To find which of 12 crystals that contain oxygen reaches a bulk modulus of 77.75 GPa within 5.00 GPa, calculations with SevenNet-0 in SevenNet are made candidate by candidate.

Values of the formation energy for all candidates are available from earlier calculations and appear below.

\begin{tabular}{lrr}
\hline
candidate & structure & formation energy (eV/atom) \\
\hline
Th4Se3SO4 & I4mm & -2.969 \\
Na8TiSiO8 & P1 & -2.132 \\
Rb3CuO2 & R-3c & -1.008 \\
Sr2TiNbO6 & Fm-3m & -2.993 \\
Si6GeCO16 & P-4 & -2.434 \\
Sr3Hf2NbO9 & P-3m1 & -3.164 \\
Ba2LiAlO4 & P4/mmm & -2.463 \\
HfTiPb2O6 & P4/mmm & -2.440 \\
CdO & rock salt & -1.045 \\
SrLa2SnO6 & P2\_1/c & -2.735 \\
Ba3Zr2O7 & I4/mmm & -3.166 \\
LiHf2InO6 & R3 & -2.822 \\
\hline
\end{tabular}

The choice is guided by earlier results for crystals that contain oxygen: in these, a higher formation energy mostly comes with a lower bulk modulus.

1. First comes Sr2TiNbO6, with a bulk modulus of 161.07 GPa.
2. That is too high, so a crystal with a higher formation energy comes next: Na8TiSiO8, whose formation energy is -2.132 eV/atom. It gives 51.17 GPa.
3. By a linear estimate from the last two results, the target corresponds to a formation energy of about -2.340 eV/atom. The closest remaining candidate, Si6GeCO16 at -2.434 eV/atom, gives 31.85 GPa.
4. For Si6GeCO16, the result moved away from the target, against the rule of thumb, so the formation energy is evidently not all that counts. The search goes on. With the result below the target, Th4Se3SO4 is chosen for its lower formation energy of -2.969 eV/atom. It gives 111.77 GPa.
5. Taking a straight line through the last two results, a formation energy of about -2.741 eV/atom should meet the target. This makes SrLa2SnO6, at -2.735 eV/atom, the next choice, and it gives 82.96 GPa.
6. Since the result is too high, the next candidate has a higher formation energy. This is Ba2LiAlO4, at -2.463 eV/atom, and it gives 78.50 GPa.

The crystal thus meets the target within the tolerance, and the search ended.